A worked example: setting the strain normal to the plane of MgTiNi2Bi2 (R3m) through the biaxial strain in the (0001) plane

This section shows how the biaxial strain in the (0001) plane needed for a strain normal to the plane of -0.674 % in MgTiNi2Bi2 (R3m) can be found by calculation. We accept a deviation of 0.200 % and use PBEsol in VASP 6.6.1. It should be kept in mind that runs are possible at -2, -1, +1 and +2 % and at no other settings.

We begin at +2 % and obtain -1.408 %.

Our result is too low, and we use what is known to decide the next step. As a crystal that is stretched in a plane usually gets thinner across it, the appropriate setting is +1 %. With it we obtain -0.723 %.

The result meets the target of -0.674 % within the tolerance, and no further runs are needed.